Sought is the biaxial strain in the (110) plane at which ZnCu (CsCl type) has a volume per atom of 12.83 Å³, within 0.02 Å³. Calculations with SevenNet-l3i5 in SevenNet 0.13.0 are used. The settings available for runs are limited to -3.6, -2.4, -1.2 and 0 %.

The first run, at 0 %, gives 12.96 Å³. It is known that stretching a crystal usually gives it more volume. With the current value too high, -1.2 % was therefore chosen next, and 12.84 Å³ was obtained. The target is met at -1.2 % with 12.84 Å³. In all, two runs were made.